Target: a maximum atomic spin moment of 0.59 μB, within 0.10 μB, among 9 crystals that contain ruthenium. Calculations are r2SCAN+rVV10 in the unnamed plane-wave code, one candidate per run.

Listing the mean nearest-neighbour distance of each candidate, taken from calculations done before:

```
candidate  structure  mean nearest-neighbour distance (Å)
MnRu       CsCl type                                 2.58
Fe7Ru          Fm-3m                                 2.60
ScRu2BiO6         R3                                 2.07
Ba2LaRuO6        P-1                                 2.15
CoRu5Sn6        C2/m                                 2.65
NiRuGe        P4/nmm                                 2.40
Ba2TaRuO6      Fm-3m                                 2.17
MnRu5Sn6        C2/m                                 2.67
FeRu5Sn6        C2/m                                 2.66
```

Among crystals that contain ruthenium, a larger mean nearest-neighbour distance has mostly gone with a larger maximum atomic spin moment in earlier results, so I let that guide the choice.

For NiRuGe, the first candidate, the result is 1.16 μB. That is too high, so next is a crystal with a smaller mean nearest-neighbour distance: Ba2TaRuO6, at 2.17 Å. It gives 0.68 μB. This is within tolerance, so the search ends here after two runs.